This section determines the share of Cl replaced by I at which the mean nearest-neighbour distance of BiSCl (Pnma) reaches 2.7847 Å, within 0.0050 Å. The answer is obtained from PBE+D3(BJ) calculations in Quantum ESPRESSO 7.5. The available runs are restricted to the settings 0, 25, 50, 75 and 100 %.

The search starts at 25 %, where the result is 2.7530 Å.

The result lies below the target. To establish the direction, a second calculation is carried out at 75 %, which yields 2.8021 Å.

From the last two runs, a linear estimate puts the target at approximately 57 %. The next run is therefore at 50 %, the nearest setting available, and gives 2.7750 Å.

Neither 50 % nor 75 %, which are neighbours among the available settings, gives a result within the tolerance, although the target of 2.7847 Å lies between them. The nearest is 50 % with 2.7750 Å. Interpolating linearly, the target would be reached at about 59 %.

The following table summarises every run in the order in which it was carried out.

```
share replaced (%)  mean nearest-neighbour distance (Å)
25                                               2.7530
75                                               2.8021
50                                               2.7750
```